The aim here is to find the biaxial strain in the (001) plane at which SiGe2SnO8 (C2/m) has a strain normal to the plane of 0.533 %, within 0.100 %, using MS2 calculations in VASP 6.6.1. No intermediate settings are available, as runs are limited to -1, -0.5, +0.5 and +1 %.

A first calculation at +1 % returns -1.099 %. At this point the result is too low. It is known that a crystal that is stretched in a plane usually gets thinner across it, so the search moves to -0.5 %, obtaining 0.514 %. The result is close enough to 0.533 %, and the search stops here after two runs.